We search for the share of Al replaced by Sc that brings the mean nearest-neighbour distance of GaAlP2 (P-4m2) to 2.4012 Å. The tolerance is 0.0040 Å. All runs use PET-MAD-S 1.6 in UPET. We can run at 0, 25, 50, 75 and 100 %. No other settings are possible.

The first run, at 25 %, gives 2.3829 Å. The value is too low. With one point the direction is unclear. At 75 %, the second run gives 2.4124 Å. A linear estimate from the last two runs points to about 56 %. We run at 50 %, the closest setting available. The result is 2.3991 Å. This falls within the tolerance of the target value, 2.4012 Å. The search ends after three runs.